For Si3Ge (C2), the mean nearest-neighbour distance is to be brought to 2.3471 Å within 0.0020 Å by choosing the biaxial strain in the (001) plane. Runs use PBE in VASP 6.6.1. No setting other than -4.5, -3, -1.5 and 0 % can be run.

First run at 0 %: the result is 2.3753 Å. So far the result is too high. It is known that stretching a crystal usually moves its atoms apart. The search therefore moves to -1.5 %, which gives 2.3605 Å. A straight line through the last two runs reaches the target at about -2.9 %. The nearest available setting, -3 %, gives 2.3459 Å. This is close enough, and the search ends.